This search seeks the biaxial strain in the (0001) plane for which the band gap of Zn2In2O5 (P6_3/mmc) equals 3.020 eV within 0.010 eV. All runs are PBE0@PBE calculations in GPAW. The crystal structures had been relaxed beforehand with a different method, PBEsol. Only the settings 0, +1, +2 and +3 % are available for calculation.

Starting at +1 %, the result is 3.119 eV. The value lies too high. To find which way to go, the next run is at +2 %, and it gives 3.019 eV. This result matches the target of 3.020 eV within the tolerance. The search ends here, after two runs.